This page records a search among 10 crystals that contain silicon for a minimum direct gap of 0.8 eV (tolerance 0.1 eV). Calculations were done one by one with r2SCAN in GPAW. For each candidate, the mean nearest-neighbour distance from earlier calculations is as follows.

```
candidate	structure	mean nearest-neighbour distance (Å)
SiGe	Amm2	2.3861
SnSiO4	I-4	1.6813
Si3Ge4Sn	Amm2	2.4305
TiSi2GeO8	Imm2	1.7941
Si7SnC8	P3m1	1.8988
SiGe	R-3m	2.3979
MgSiO3	R-3	1.8149
HfSiC2	R3m	1.9698
Li2SiN2	I4/mmm	1.7906
Ti2SiPbO6	P4mm	1.9123
```

I chose the next candidate using a trend from earlier results for crystals that contain silicon: where the mean nearest-neighbour distance is larger, the minimum direct gap is mostly smaller.

First candidate: MgSiO3, with 7.1 eV. Since the result is above the target, I picked Si3Ge4Sn, with a larger mean nearest-neighbour distance of 2.4305 Å. Its result is 0.4 eV. By a straight line through the two latest results, the target lies near a mean nearest-neighbour distance of 2.3937 Å. So next is SiGe (R-3m), at 2.3979 Å: 0.8 eV. That is close enough to 0.8 eV, so the search ends with this crystal.